**Finding the biaxial strain in its plane at which GaIn3Te4 (single layer) reaches a target mean nearest-neighbour distance**

We want a mean nearest-neighbour distance of 2.6983 Å for GaIn3Te4 (single layer), within 0.0020 Å. The setting to change is the biaxial strain in its plane. All runs are PET-OMAD-S+D3(BJ) calculations in UPET. We can only run the calculation at -3, -1.5, 0, +1.5 and +3 %. No other settings are available.

We begin with +1.5 % and obtain 2.7094 Å. With the value too high, and knowing that stretching a crystal usually moves its atoms apart, we choose 0 %. This run gives 2.6992 Å. This is close enough to 2.6983 Å. The search ends after two runs.